Calculations with LDA in SIESTA are used to find the pressure at which TiSnPbC (Pmm2) has a volume per atom of 20.40 Å³, within 0.04 Å³. The available settings are limited to 0, 1, 2 and 3 GPa.

The first run, at 1 GPa, gives 20.92 Å³.

Because pressure lowers the volume per atom, and the value so far is too high, the search was moved to 2 GPa. A value of 20.66 Å³ was found.

A straight-line estimate through the last two points gives about 3.0 GPa. The nearest available setting is 3 GPa, and it yields 20.42 Å³.

This is within the tolerance, and the search ends after three runs.